The target is a maximum zone-centre phonon frequency without LO shift of 572.2 cm⁻¹, within 30.0 cm⁻¹. There are 13 crystals of three elements to choose from. Each is calculated in turn with CHGNet 0.3.0 in the chgnet package. Earlier calculations report the mean nearest-neighbour distance for all candidates. The values are collected in the following table.

| candidate | mean nearest-neighbour distance (Å) |
|---|---|
| CrFe3O6 (R3) | 1.9914 |
| ScInO3 (R3c) | 2.0976 |
| NbWO5 (Amm2) | 1.9344 |
| ScInAg2 (Heusler) | 2.9466 |
| MgCrO3 (cubic perovskite) | 2.0378 |
| ZrHfO2 (P321) | 2.1761 |
| SnPb3S4 (Cmmm) | 2.9766 |
| Hg2TeSe (R3m) | 2.7763 |
| ZrSiO4 (Cmmm) | 1.8585 |
| MgNiBi (half-Heusler) | 2.7132 |
| HfTiO4 (P-4m2) | 1.9773 |
| TiSiC2 (P6_3mc) | 1.9166 |
| CsGeI3 (cubic perovskite) | 3.2578 |

We choose candidates using a trend in earlier results for crystals of three elements. In these, the maximum zone-centre phonon frequency without LO shift is mostly lower when the mean nearest-neighbour distance is larger.

SnPb3S4 is the first candidate. It gives 243.1 cm⁻¹.

The value falls short of the target. ZrHfO2, whose mean nearest-neighbour distance is smaller at 2.1761 Å, is calculated next. It gives 374.4 cm⁻¹.

The result is below the target. The next choice is ZrSiO4, with a smaller mean nearest-neighbour distance of 1.8585 Å. It gives 864.4 cm⁻¹.

The last two results, on a straight line, put the target near 2.0479 Å in mean nearest-neighbour distance. The nearest remaining candidate, MgCrO3 (2.0378 Å), gives 538.5 cm⁻¹.

Joining the last two results by a straight line points to a mean nearest-neighbour distance near 2.0193 Å. CrFe3O6 is nearest among those left, with 1.9914 Å, and gives 559.5 cm⁻¹.

This crystal meets the target. The search took five runs.